We seek, among 12 crystals of two elements, a crystal with a density of 8.99 g/cm³. A deviation of 0.40 g/cm³ is accepted. Each candidate is calculated separately with PET-OMat-S, using UPET 0.3.1.

For every candidate, the mean atomic mass is already known. The table lists it.

```
candidate  structure  mean atomic mass (u)
Ga3Ir       P4_2/mnm                100.35
NbGe3          Pm-3n                 77.70
HfC           P6_3mc                 95.25
IrRu            C2/m                146.64
TmSb       rock salt                145.34
YAs        rock salt                 81.91
IrTe2           Pa-3                149.14
Ni2H            R-3m                 39.46
ZrNb2         I4/mmm                 92.35
GaIr            Pnma                130.97
Al3Ru          P-6m2                 45.50
CoPb2         I4/mcm                157.78
```

Earlier results suggest a rule that holds for crystals of two elements. Where the mean atomic mass is higher, the density is mostly higher as well. We follow this rule in choosing candidates.

First, IrTe2 is calculated. Its density is 10.62 g/cm³. This is too high. The next candidate should have a lower mean atomic mass. We take GaIr, with a mean atomic mass of 130.97 u. It gives 14.26 g/cm³. This result for GaIr runs against the rule of thumb. Other factors besides the mean atomic mass play a part. The search proceeds. To bring the value down, a candidate with a lower mean atomic mass is needed. NbGe3, whose mean atomic mass is 77.70 u, gives 7.49 g/cm³. Drawing a straight line through the last two points, we expect the target at a mean atomic mass of roughly 89.50 u. We take ZrNb2 (92.35 u), the nearest remaining. The result is 7.71 g/cm³. This is too low. The next candidate should have a higher mean atomic mass. We take Ga3Ir, with a mean atomic mass of 100.35 u. It gives 9.01 g/cm³. With this result the target is met. The search ends here.